We have 11 crystals of space group P4mm and want the one whose effective hole mass is 0.713 mₑ, give or take 0.020 mₑ. Using r2SCAN in VASP, we compute the effective hole mass candidate by candidate.

Here is the minimum direct gap for each candidate, taken from earlier calculations.

```
candidate	minimum direct gap (eV)
YScIn2N4	1.074
LaYCu2Te2O2	1.675
YSc2InN4	0.804
Ti2SnPb3O9	2.469
Na2Cu2TeSe	0.752
Na2Mg2SbP	1.355
SrMg2AsP	2.093
NaTi2BiO6	2.926
Mg3Pb3Se4S2	1.351
SnPbI2F2	2.163
Ti2GePbO6	2.721
```

The choice is guided by earlier results for crystals of space group P4mm, in which those with a larger minimum direct gap mostly have a larger effective hole mass. First up is Ti2SnPb3O9, with an effective hole mass of 0.626 mₑ. That is too low, so next we take a crystal with a larger minimum direct gap: Ti2GePbO6, whose minimum direct gap is 2.721 eV. It gives 0.712 mₑ. Close enough to 0.713 mₑ. This crystal is the one we were after.